Which of 10 crystals of space group I4/mmm has a longitudinal speed of sound of 3.340 km/s, within 0.070 km/s? To answer this, MACE-MPA-0 calculations in MACE were run for one candidate at a time.

Values of mean nearest-neighbour distance for all candidates were available from earlier calculations and are tabulated below.

```
candidate  mean nearest-neighbour distance (Å)
Hf4VC5                                  2.2148
Ba2Hf2S5O                               2.5442
AgTe2Se                                 2.9441
ZrPt8                                   2.8172
Sr2AlO4                                 2.1213
Mn5Fe3                                  2.4641
Na5Ag3O4                                2.2170
ThCo2Si2                                2.4760
Sc2TeO2                                 2.3315
Fe5Cu3                                  2.5239
```

The search drew on earlier results for crystals of space group I4/mmm, in which a larger mean nearest-neighbour distance mostly coincided with a lower longitudinal speed of sound.

First, Hf4VC5 was calculated. Its longitudinal speed of sound came out as 6.677 km/s. Above target, so the search moved to a larger mean nearest-neighbour distance: AgTe2Se (2.9441 Å) gave 3.317 km/s. The match was found here, after two runs.